The task is to pick, from 13 films with (100) faces that contain sulfur, a crystal whose electron affinity is 4.234 eV, within 0.060 eV. The electron affinity is computed with PBEsol in the unnamed code, one candidate after another. From earlier calculations, the band gap of each candidate is already known:

```
candidate          crystal structure                     film  band gap (eV)
CdAg2SiS4(100)                 I-42m                    5.5 Å            2.4
GaInS2(100)                   Pmn2_1                    7.5 Å            1.4
Pb3Te2S(100)                  I4/mmm                    4.5 Å            1.1
In2CuAgS4(100)                   I-4                    8.4 Å            0.8
CuBiS2(100)                     Pnma                   15.4 Å            0.3
Ba6Sr5Pb4S15(100)                  –  11 Å, Pb at the surface            1.1
GaAg2BS4(100)                    I-4                    5.5 Å            1.3
ThSO(100)                     P4/nmm                    9.8 Å            1.7
Lu4S5O(100)                       C2                   14.7 Å            2.4
Al2In2S5O(100)                    C2                   13.6 Å            0.9
CsAg3S2(100)                    C2/m                   21.9 Å            0.4
MgZn4S5(100)                    Imm2                    5.7 Å            2.5
AlAgHg2S4(100)                 I-42m                    8.6 Å            1.5
```

In films with (100) faces that contain sulfur, the band gap and electron affinity have tended to move in opposite directions in earlier results: a larger band gap mostly means a smaller electron affinity. That guides the search.

First up is Pb3Te2S(100), and its electron affinity is 3.666 eV. This is too low. Going to a smaller band gap leads to CsAg3S2(100), at 0.4 eV, which gives 3.623 eV. Against the trend, CsAg3S2(100) ends up further from the target. That means the band gap does not account for everything. Since the result is too low, I moved to a crystal with a smaller band gap, namely CuBiS2(100) (0.3 eV), which gives 4.217 eV. With 4.217 eV, CuBiS2(100) is within tolerance, and the search stops after three runs.